Among 13 films that contain nitrogen, we look for one with an ionisation energy of 5.66 eV ± 0.10 eV. Candidates are calculated one by one with PBEsol in GPAW 26.7.0.

Earlier calculations give the band gap of each candidate:

```
candidate       crystal structure                   film  band gap (eV)
Y2ScInN4(110)                P4mm                  7.1 Å            1.0
GaInAsN(11-20)               P3m1                  5.6 Å            0.5
AlBN2(010)                     Cm                  6.7 Å            2.1
AlBAsN(11-20)                 R3m                  8.1 Å            0.6
Al2PN(11-20)                  R3m                  3.4 Å            2.7
Ge2N2O(010)                    Cc                  5.4 Å            2.5
RbC2N3(100)                     –  9 Å, N at the surface            4.5
ZnCdNCl(11-20)                R3m                  5.2 Å            1.0
YSc2In2N5(010)               Immm                  9.3 Å            0.9
YScInN3(010)                 Imm2                  4.7 Å            1.5
In5P3N2(100)                 Imm2                  7.8 Å            0.9
Si4PN3O2(110)                   –  9 Å, P at the surface            1.9
Sc2AlN3(001)               I4/mmm                  6.5 Å            0.7
```

In earlier results on films that contain nitrogen, the ionisation energy was mostly higher for those with a larger band gap. This trend guides the choice.

Ge2N2O(010) is calculated first and gives 6.79 eV.

The last result is above the target, so YScInN3(010) follows, whose band gap of 1.5 eV is smaller. It yields 3.87 eV.

A straight line through the two latest results reaches the target at a band gap near 2.1 eV. AlBN2(010) has the closest band gap of the remaining crystals, 2.1 eV, and yields 4.91 eV.

The search ends without a match. Based on the results so far and the rule guiding the search, the wanted crystal should have a band gap between 2.1 eV and 2.5 eV, but none of the untried candidates falls in that range. The closest result was that of AlBN2(010), at 4.91 eV.